Matching a required minimum direct gap of LiF (rock salt) through the pressure

The question was at which pressure LiF (rock salt) would have a minimum direct gap of 15.72 eV, to within 0.06 eV. Calculations with GLLB-SC in GPAW were used to answer it. All crystals had first been relaxed with PBEsol, and these structures were then used for the calculations. Because runs were possible at 0, 3, 6 and 12 GPa only, the search was restricted to this set of settings.

The first run, at 0 GPa, gave 15.04 eV. With the first result too low at the outermost setting, only one direction was left to search. I then ran 3 GPa, and it gave 15.41 eV. A linear estimate from the last two runs put the target at about 5.5 GPa. The closest setting available was 6 GPa, and the run there gave 15.75 eV. As this was close enough to 15.72 eV, the search was finished.